# Determination of the biaxial strain in the (001) plane at which HfTiN2 (Pmmn) attains a specified mean nearest-neighbour distance

The mean nearest-neighbour distance of HfTiN2 (Pmmn) is to be brought to 2.1605 Å, within 0.0020 Å, by adjusting the biaxial strain in the (001) plane. Each run is a PBE calculation in CP2K 2026.2. Results can be obtained at -1.5, -0.75, 0, +0.75 and +1.5 % and at no other setting.

The first calculation, at 0 %, yields 2.1685 Å. The last value was too high, and stretching a crystal usually moves its atoms apart. Accordingly, -1.5 % is tried next and yields 2.1513 Å. Linear estimation from the last two runs suggests -0.70 %. Taking the nearest available setting, -0.75 %, one obtains 2.1604 Å. The setting -0.75 % gives 2.1604 Å, which meets the target. In all, three runs were needed.